Finding the thickness of a film with (110) faces that gives ZnTe (zinc blende) a chosen electron affinity

I tried to determine the thickness of a film with (110) faces at which ZnTe (zinc blende) reaches an electron affinity of 3.264 eV, allowing a deviation of 0.020 eV. All runs were done with LDA in CP2K. Runs were possible only at 4.3, 8.6, 12.8 and 17.1 Å, so I had to choose from these values.

The first calculation was at 12.8 Å, and the result was 3.415 eV.

Since the result was too high and a single run did not show the direction, I ran a second calculation at 17.1 Å, which gave 3.500 eV.

I had moved in the wrong direction, so my next run was at 4.3 Å, on the other side. The result was 3.043 eV.

One of the runs at 4.3 Å and 12.8 Å was above the target and the other below, so I chose 8.6 Å between them and got 3.269 eV.

Since this lies within the tolerance, I took it as the final result and stopped.

I have collected every run in the following table, keeping the order in which they were done.

```
thickness (Å)  electron affinity (eV)
12.8                            3.415
17.1                            3.500
4.3                             3.043
8.6                             3.269
```